# Finding a crystal with a given elastic constant C11 among crystals that contain tin

Here the question is which of 8 crystals that contain tin reaches an elastic constant C11 of 297 GPa, give or take 9 GPa. The elastic constant C11 is computed for one candidate at a time, with PBEsol in VASP 6.6.1.

The following table collects the mean nearest-neighbour distance of the candidates, as obtained in earlier calculations.

```json
[
  {"candidate": "ZrCuSn2", "structure": "P4/nmm", "mean nearest-neighbour distance (Å)": 2.7863},
  {"candidate": "Si7Sn", "structure": "P3m1", "mean nearest-neighbour distance (Å)": 2.3827},
  {"candidate": "InAgSn", "structure": "half-Heusler", "mean nearest-neighbour distance (Å)": 2.9123},
  {"candidate": "Mg2HfSnO6", "structure": "R3", "mean nearest-neighbour distance (Å)": 2.0356},
  {"candidate": "InCuSn2", "structure": "P4/mmm", "mean nearest-neighbour distance (Å)": 3.1489},
  {"candidate": "AuPdSn4", "structure": "P4/mmm", "mean nearest-neighbour distance (Å)": 2.8184},
  {"candidate": "VCoSn", "structure": "half-Heusler", "mean nearest-neighbour distance (Å)": 2.4814},
  {"candidate": "Mg4ZnSnO6", "structure": "P-3m1", "mean nearest-neighbour distance (Å)": 2.1471}
]
```

Among crystals that contain tin, a larger mean nearest-neighbour distance has mostly gone with a lower elastic constant C11 in earlier results. This guides which candidate to try next.

1. We start with ZrCuSn2, which gives 165 GPa.
2. The result is too low. Going to a smaller mean nearest-neighbour distance leads us to Si7Sn (mean nearest-neighbour distance 2.3827 Å), with a result of 144 GPa.
3. The result for Si7Sn moved away from the target, against the rule of thumb, so the mean nearest-neighbour distance is not the only factor. We continue the search. Because the last result is too low, the next choice is Mg2HfSnO6, a crystal with a smaller mean nearest-neighbour distance (2.0356 Å). It gives 302 GPa.

This crystal meets the target within the tolerance, and no further candidates need to be checked.